Our task is to find the share of C replaced by N that brings the mean nearest-neighbour distance of TiC (rock salt) to 2.1307 Å, within 0.0020 Å. Each trial is a calculation with LDA, run in Quantum ESPRESSO. The choice is restricted. Runs are possible at 0, 25, 50, 75 and 100 %, and not at values in between.

Our first run is at 25 %. It yields 2.1190 Å.

We are below the target so far. To learn which way to go, we calculate at 75 % as well, which gives 2.0970 Å.

The last change went the wrong way. The next setting, 0 %, lies on the other side and yields 2.1311 Å.

The result lies within the tolerance, so no further runs are needed.